Crystals of space group Pm-3m: screening for a target transverse speed of sound

Our aim is a crystal with a transverse speed of sound of 2.88 km/s, within 0.10 km/s, among 15 crystals of space group Pm-3m. We calculate candidates one after the other with PBE in the unnamed code.

The table shows the volume per atom of every candidate, taken from earlier calculations.

| candidate | volume per atom (Å³) |
|---|---|
| Ta4Si3C | 15.630 |
| CaNi3C | 12.378 |
| Sc4C3N | 12.482 |
| GaFe3C | 10.632 |
| LuSc3S4 | 18.271 |
| Mn4P | 16.019 |
| Cr3InN4 | 10.260 |
| Sc4CN3 | 11.798 |
| CdSn3Te4 | 31.770 |
| Lu3ScS4 | 19.145 |
| Al8Fe4Co3Ni | 11.723 |
| Mn3GaC | 11.028 |
| Sn4As3P | 23.860 |
| Y4BiSb3 | 30.302 |
| BaEu3O4 | 17.703 |

The choice follows a trend from earlier results for crystals of space group Pm-3m: where the volume per atom is larger, the transverse speed of sound is mostly lower.

For Y4BiSb3, the first candidate, we get 2.34 km/s. The last value lies below the target, so the next candidate needs a smaller volume per atom. We choose Sn4As3P (23.860 Å³), which gives 2.33 km/s. Sn4As3P does not follow the rule of thumb: its result moves away from the target. Other factors besides volume per atom play a part, and we keep searching. To bring the value up, we take Lu3ScS4, a crystal with a smaller volume per atom of 19.145 Å³. The result is 2.45 km/s. To bring the value up, we take Mn4P, a crystal with a smaller volume per atom of 16.019 Å³. The result is 2.51 km/s. We are below the target and move to a smaller volume per atom: Sc4C3N, at 12.482 Å³, yields 4.85 km/s. By linear estimate from the last two results, the target lies near a volume per atom of 15.460 Å³. The closest remaining candidate, Ta4Si3C at 15.630 Å³, gives 2.87 km/s. This is the crystal in question, and the search ends after six runs.